### Which of the crystals of space group Pm comes closest to the wanted effective electron mass

The goal is a crystal with an effective electron mass of 0.49 mₑ, within 0.03 mₑ, from among 11 crystals of space group Pm. Each candidate is computed separately using mBJ in VASP. Relaxation of the structures was done separately, with PBEsol, before the present calculations. The table lists the band gap of each candidate, taken from earlier calculations.

```
candidate,band gap (eV)
NaTlH2O2,3.2
Al5GaSb5As,1.1
AlGa2InSb2As2,0.7
ZnSnSe2,0.8
YSc4AlN6,1.1
TiCdH2O4,3.5
Al5GaSb3As3,1.3
Ca12As3PN4,1.7
AlGa2BAs4,0.9
SiGe2SnO8,3.5
Ga3In3Sb3As2P,0.3
```

The choice is guided by earlier results for crystals of space group Pm. In these, a larger band gap mostly accompanies a larger effective electron mass. Starting with Al5GaSb3As3, the result is 0.18 mₑ. The result falls short of the target. The next candidate should have a larger band gap, and Ca12As3PN4, at 1.7 eV, is chosen. It yields 0.48 mₑ. This crystal fulfils the condition. The search ends after two runs.